Using MACE 0.3.16 with MACE-MPA-0, we calculate the mean nearest-neighbour distance of 17 crystals that contain bismuth, one at a time, until one reaches 3.585 Å within 0.070 Å. Each candidate's mean atomic mass is already available, as shown below.

```
candidate            mean atomic mass (u)
Na2Bi2Te3Se (Imm2)                    116
KNb2BiO6 (Fm-3m)                       53
K6BiSbO8 (P2)                          43
Li2VBiO6 (R3)                          37
Y2TaBiO7 (Imma)                        62
Si3Bi4O12 (I-43d)                      59
Y2Mg3Bi4 (P-43m)                      121
Ca4Bi2S (I4/mmm)                       87
GeSnBi2Sb2Se8 (P2)                    106
CsBi2 (cubic Laves)                   184
CuAgSnBi (P3m1)                       125
SrBi3 (Cu3Au type)                    179
MgBi2O6 (P4_2/mnm)                     60
In4BiSb3 (I4mm)                       129
Y4BiSbS4 (P4/mmm)                      81
Zr2FeBiTe2 (P-4m2)                    117
NaNdBiI (P4/mmm)                      126
```

For crystals that contain bismuth, earlier results suggest that the mean nearest-neighbour distance is mostly larger where the mean atomic mass is higher, and the search follows this trend. Our first calculation, for In4BiSb3, yields 3.024 Å. Since the value falls short, we try SrBi3, whose mean atomic mass is higher at 179 u. It gives 3.593 Å. The search ends here, since this crystal is the one that matches 3.585 Å.